# The maximum zone-centre phonon frequency without LO shift of TaSe2 (CdI2 type) as a function of biaxial strain in the (0001) plane: work so far

The question for TaSe2 (CdI2 type) is at which biaxial strain in the (0001) plane its maximum zone-centre phonon frequency without LO shift reaches 274.8 cm⁻¹, within 0.7 cm⁻¹. We answer it with LDA calculations in SIESTA 5.4.2. We can run the calculation at -4.5, -3, -1.5 and 0 %, but not at settings between these values.

The search begins at -3 %, with a result of 280.1 cm⁻¹. That is too high, and one run does not tell us which way to go, so we made a second run at 0 %. It gives 269.4 cm⁻¹.

A linear estimate from the two most recent runs gives about -1.5 %. The nearest available setting is -1.5 %, which yields 274.9 cm⁻¹. This lies close enough to the target value of 274.8 cm⁻¹, so no further runs are needed.